# The band gap across crystals that contain aluminium: a search for one value

We search 10 crystals that contain aluminium for a band gap of 2.47 eV, within 0.10 eV, calculating one candidate at a time with PBE in Quantum ESPRESSO 7.5.

Earlier calculations give the mean nearest-neighbour distance of each candidate:

```json
[
  {"candidate": "V3Al3Bi2Sb", "structure": "C2", "mean nearest-neighbour distance (Å)": 2.7812},
  {"candidate": "Sc2AlBi3", "structure": "P-6m2", "mean nearest-neighbour distance (Å)": 3.0088},
  {"candidate": "TaAlO4", "structure": "Pc", "mean nearest-neighbour distance (Å)": 1.8854},
  {"candidate": "Y2ScAlO6", "structure": "P4/mmm", "mean nearest-neighbour distance (Å)": 2.0442},
  {"candidate": "NbAlRu2", "structure": "Heusler", "mean nearest-neighbour distance (Å)": 2.6772},
  {"candidate": "AlGa3InAs5", "structure": "Imm2", "mean nearest-neighbour distance (Å)": 2.5100},
  {"candidate": "AlGa3InSb5", "structure": "R3m", "mean nearest-neighbour distance (Å)": 2.7035},
  {"candidate": "Zr2Al3Sn3", "structure": "P-4m2", "mean nearest-neighbour distance (Å)": 3.0417},
  {"candidate": "Al3InN4", "structure": "P-6m2", "mean nearest-neighbour distance (Å)": 1.9970},
  {"candidate": "Al3GaAs2P2", "structure": "Pm", "mean nearest-neighbour distance (Å)": 2.4055}
]
```

For crystals that contain aluminium, earlier results link a larger mean nearest-neighbour distance to a smaller band gap in most cases. We let this steer the search.

First we calculate Sc2AlBi3, which gives a band gap of 0.00 eV.

That is too low, so we turn to a crystal with a smaller mean nearest-neighbour distance: Y2ScAlO6, with 2.0442 Å. It gives 2.44 eV.

That value matches the target, 2.47 eV, and the search ends after two runs.